## Screening crystals that contain tellurium for a target minimum direct gap

Which of the 11 crystals that contain tellurium reaches a minimum direct gap of 1.88 eV, within 0.06 eV? To answer this, r2SCAN+rVV10 calculations in the unnamed plane-wave code are run for one candidate at a time. Earlier calculations give the formation energy of each candidate, as listed below.

| candidate | structure | formation energy (eV/atom) |
|---|---|---|
| Al8Te2Se3S3 | P3m1 | -0.765 |
| Ge2BiSbTe5 | R3m | -0.112 |
| W3Te5Se | Cm | -0.158 |
| ZnPbTe2 | P3m1 | -0.338 |
| MgCdTe2 | R3m | -0.768 |
| As4Te3S3 | R3m | -0.066 |
| MoTeSe | P6_3mc | -0.507 |
| MgCdTe2 | I-42d | -0.768 |
| Ga2Bi2Te3S3 | Pm | -0.343 |
| Pb3TeO6 | Cmcm | -1.122 |
| Sb2As4Te8S | C2/m | -0.029 |

For crystals that contain tellurium, earlier results point to a link: a higher formation energy usually comes with a smaller minimum direct gap. The search uses this as a guide.

1. A first calculation, for ZnPbTe2, yields a minimum direct gap of 1.43 eV.
2. Too low. Next comes Al8Te2Se3S3, whose formation energy is lower, at -0.765 eV/atom, and its result is 1.84 eV.

Its value matches the target of 1.88 eV within the tolerance, so the search ends here.